Locating a desired density among crystals that contain sulfur

To find a crystal with a density of 4.525 g/cm³ (tolerance 0.200 g/cm³) among 12 crystals that contain sulfur, we calculated candidates individually with PET-OMat-S in UPET 0.3.1. Each candidate's mean atomic mass, known in advance, appears in the table below.

| candidate | mean atomic mass (u) |
|---|---|
| BaSnS3 (P6_3/mmc) | 70 |
| CoCu2SiS4 (I-42m) | 43 |
| Co3Sn2S2 (R-3m) | 68 |
| GaInS2 (I4/mcm) | 62 |
| Hg4TeSeS2 (Pmm2) | 134 |
| KInS2 (R-3m) | 55 |
| CaBe2CS (P3m1) | 20 |
| GaAgHg2S4 (I-42m) | 88 |
| PtTeS (Cm) | 118 |
| B2CS (R3m) | 16 |
| Zn2Cd5S7 (R3m) | 66 |
| Zn2BeSeS2 (P3m1) | 47 |

For crystals that contain sulfur, earlier results indicate that the density is mostly higher where the mean atomic mass is higher. This served as a guide in the search.

We began with Hg4TeSeS2, whose density comes out as 7.354 g/cm³. With the value above the target, we turned to GaAgHg2S4, whose mean atomic mass is lower at 88 u, giving 5.993 g/cm³. Following the linear estimate of about 38 u for the mean atomic mass, the next candidate was CoCu2SiS4 (43 u), which yields 3.982 g/cm³. Assuming a linear relation between the last two points, the target corresponds to a mean atomic mass of roughly 55 u. Among the candidates left, KInS2 is closest at 55 u, and it yields 3.670 g/cm³. The result for KInS2 moved away from the target, contrary to the rule of thumb, so the mean atomic mass is evidently not the only factor. The search continues. With the value below the target, we turned to BaSnS3, whose mean atomic mass is higher at 70 u, giving 4.369 g/cm³. With this result within the tolerance, the crystal meets the target of 4.525 g/cm³, and no further candidates were examined.